## The share of Sb replaced by As that gives GaInSb2 (R3m) a chosen lattice parameter a

This entry finds the share of Sb replaced by As at which the lattice parameter a of GaInSb2 (R3m) reaches 7.8842 Å, within 0.0300 Å. Calculations with PBE in VASP 6.6.1 supply each value. Runs are possible at 0, 12.5, 50, 75 and 100 % only.

The first run, at 100 %, gives 7.3104 Å. The opening run takes the outermost setting and falls short of the target. No setting lies further out, so the next candidate is 75 %. It gives 7.4661 Å. A straight line through the last two runs reaches the target at about 8 %. The nearest available setting is 12.5 %, and it gives 7.8046 Å. The value moved toward the target without reaching it. A run further on, at 0 %, gives 7.8740 Å. The search stops at 0 %, which gives 7.8740 Å and so meets the target. It needed four runs.